Among 14 films that contain zinc, which has a band gap of 2.85 eV, within 0.10 eV? We calculate the band gap for one candidate after another with PBEsol in VASP 6.6.1.

From earlier calculations, the candidates have the following mean nearest-neighbour distance:

\begin{tabular}{lrrr}
\hline
candidate & crystal structure & film & mean nearest-neighbour distance (Å) \\
\hline
Mg2ZnNiSn2(11-20) & R3m & 6.5 Å & 2.5981 \\
Zr2ZnAl2Ni(010) & C2/m & 5.7 Å & 2.5594 \\
ZnPbPN(11-20) & P3m1 & 3.8 Å & 2.0649 \\
Zn5Te4Se(11-20) & R3m & 8.5 Å & 2.5315 \\
Zn5TeSe2S2(100) & Imm2 & 8.0 Å & 2.3510 \\
ZnPbS2(010) & Cm & 3.7 Å & 2.3573 \\
MgZn2SeS2(11-20) & P3m1 & 3.9 Å & 2.2784 \\
Zn3Se2S(100) & Cmc2\_1 & 17.6 Å & 2.3506 \\
Zn2BeSeS2(11-20) & P3m1 & 5.6 Å & 2.1913 \\
ZnCl2(100) & Pna2\_1 & 6.4 Å & 2.2428 \\
Zn2CdSeS2(11-20) & P3m1 & 7.9 Å & 2.3396 \\
ZrHfZn(110) & I4mm & 11.4 Å & 2.8190 \\
Mg2Zn2Te3S(010) & Cm & 10.6 Å & 2.4884 \\
Ce2ZnCu3(010) & Cm & 8.8 Å & 2.5928 \\
\hline
\end{tabular}

In earlier results for films that contain zinc, crystals with a larger mean nearest-neighbour distance mostly have a smaller band gap. This rule, which applies to films that contain zinc, directs the search.

For Zn5Te4Se(11-20), the first candidate, the calculation gives 1.75 eV.

The result falls short of the target. We therefore choose ZnPbS2(010), whose mean nearest-neighbour distance is smaller (2.3573 Å), and obtain 2.52 eV.

A straight line through the last two results puts the target at a mean nearest-neighbour distance of about 2.2826 Å. Of the remaining candidates, MgZn2SeS2(11-20) comes nearest (2.2784 Å). It gives 2.79 eV.

The condition is satisfied, and the search is complete after three runs.